Calculations with SevenNet-l3i5+D3(BJ), performed in SevenNet 0.13.0, are used to determine the biaxial strain in the (0001) plane at which the density of LiCd5O3F5 (R3m) equals 5.487 g/cm³ to within 0.005 g/cm³. Within this study, a crystal can be evaluated at -1, -0.5, 0, +0.5 and +1 % only.

The first run, at 0 %, gives 5.514 g/cm³. The result up to this point is too high. Given that stretching a crystal usually lowers its density, the setting +0.5 % is examined next. It gives 5.489 g/cm³. This is within the tolerance around the target, and no further runs are needed. The search required two runs in total.